**Searching crystals that contain indium for a chosen Debye temperature**

We look for a Debye temperature of 242.82 K, within 8.00 K, among 10 crystals that contain indium. Each candidate is calculated separately. The method is MACE-MPA-0, the program MACE 0.3.16.

Below is the mean nearest-neighbour distance of each candidate, as found in earlier calculations.

```
candidate           mean nearest-neighbour distance (Å)
GaInSb2 (P4/mmm)                                  2.980
Ga2In4As3P3 (P1)                                  2.494
Mn2AlGaIn2 (P4mm)                                 2.673
LaIn2BO6 (R32)                                    1.854
In5As4P (I-4m2)                                   2.655
AlGa6InO12 (P1)                                   1.879
ScIn2N3 (Cmc2_1)                                  2.142
Ga3InSbP3 (R3m)                                   2.471
CaIn3 (Cu3Au type)                                3.345
AlGaIn4As6 (Cm)                                   2.591
```

The mean nearest-neighbour distance helps us here. In earlier results for crystals that contain indium, crystals with a larger mean nearest-neighbour distance mostly had a lower Debye temperature.

1. The first candidate is Ga2In4As3P3. Its Debye temperature comes out as 267.71 K.
2. The result is too high. A crystal with a larger mean nearest-neighbour distance should help. We choose In5As4P, at 2.655 Å, and get 224.27 K.
3. A linear estimate through the two most recent results gives a mean nearest-neighbour distance of about 2.586 Å. Of the candidates still available, AlGaIn4As6 lies nearest at 2.591 Å, and its result is 237.90 K.

With this crystal the search is complete.